Search among 11 crystals that contain lanthanum for a longitudinal speed of sound of 5.18 km/s, within 0.10 km/s. Method: PET-OMAD-S in UPET, one candidate per run.

Candidates, with mean atomic mass as already known:

\begin{tabular}{lrr}
\hline
candidate & structure & mean atomic mass (u) \\
\hline
LaPd2Pb & P4/mmm & 140 \\
La2PS & P4/mmm & 85 \\
La3GeI5 & P-1 & 125 \\
LaScAs2 & P4/mmm & 83 \\
LaSc6GaN8 & C2/m & 37 \\
LaSc3P4 & Pm-3m & 50 \\
LaYS2 & P4/mmm & 73 \\
LaY3S4 & Pm-3m & 67 \\
La4P3N & Pm-3m & 83 \\
LaHg2 & P6/mmm & 180 \\
La4PN3 & Pm-3m & 79 \\
\hline
\end{tabular}

The choice relies on earlier results for crystals that contain lanthanum: where the mean atomic mass is higher, the longitudinal speed of sound is mostly lower.

La4P3N is calculated first: 4.77 km/s.

The value is too low. LaYS2, with a lower mean atomic mass of 73 u, comes next and gives 5.11 km/s.

This is the crystal that was sought. The search ends.